At which thickness of a film with (110) faces does the minimum direct gap of ZnTe (zinc blende) come to 2.459 eV, within 0.040 eV? Calculations with RPBE+D3(BJ) in PySCF 2.15.1 answer this. Before these calculations, all structures had been relaxed with PBE. Runs are available only at the following settings: 4.4, 6.6, 8.7 and 10.9 Å.

The search starts at 8.7 Å, which gives 1.865 eV.

The result falls short of the target. A second run at 10.9 Å is needed to see which way to go, and it gives 1.732 eV.

That moved away from the target. The next run therefore goes to the other side, to 4.4 Å, and gives 2.468 eV.

The result lies within the tolerance, and the search is finished.